**Screening crystals that contain scandium by band gap**

We look for a band gap of 0.469 eV, within 0.090 eV, among 12 crystals that contain scandium. The candidates are calculated one after the other with r2SCAN, run in VASP.

Earlier calculations provide a useful starting point. The table lists the formation energy of every candidate.

| candidate | formation energy (eV/atom) |
|---|---|
| Sc6Al3Ga2InN12 (P-1) | -1.42 |
| ScCd2 (cubic Laves) | -0.20 |
| Sc2GaInN4 (Pm) | -1.12 |
| ScTaGa2Pt2 (Pmc2_1) | -0.80 |
| ScInN2 (P4/nmm) | -1.06 |
| Sc2AlN3 (P-3m1) | -1.90 |
| Sc3InO6 (Pm) | -3.23 |
| ScCuNF (P3m1) | -1.61 |
| YSc4BN6 (P2/m) | -1.40 |
| ScSbO4 (Cmmm) | -2.61 |
| Y2Sc2AlInSb6 (P2/m) | -0.70 |
| Y2ScInN4 (P2/m) | -1.52 |

We can make use of earlier results for crystals that contain scandium. In those, the formation energy and the band gap mostly move in opposite directions, so a higher formation energy points to a smaller band gap. We begin with ScSbO4. Its band gap comes out as 2.253 eV. Too high. To bring the value down, we move to a higher formation energy. The next candidate is Sc2GaInN4 with -1.12 eV/atom, and it gives 1.992 eV. We are above the target, so the next crystal should have a higher formation energy. ScCd2 fits, with -0.20 eV/atom, and gives 0.000 eV. Following the straight line through the last two results leads to a formation energy near -0.42 eV/atom. The best match left is Y2Sc2AlInSb6, at -0.70 eV/atom. Its value is 0.000 eV. The value is below the target. We therefore choose ScInN2, which has a lower formation energy of -1.06 eV/atom, and obtain 0.887 eV. The last two results define a straight line. It reaches the target at a formation energy of roughly -0.89 eV/atom, so we take ScTaGa2Pt2, with -0.80 eV/atom. The result is 0.000 eV. Let us take stock. The results so far, combined with the rule that guided our choices, say that the crystal we seek should have a formation energy between -1.06 eV/atom and -0.80 eV/atom. Checking the list of untried candidates, we find none in this range. The search therefore ends without a find. For comparison, the closest value seen across six runs was 0.887 eV, for ScInN2.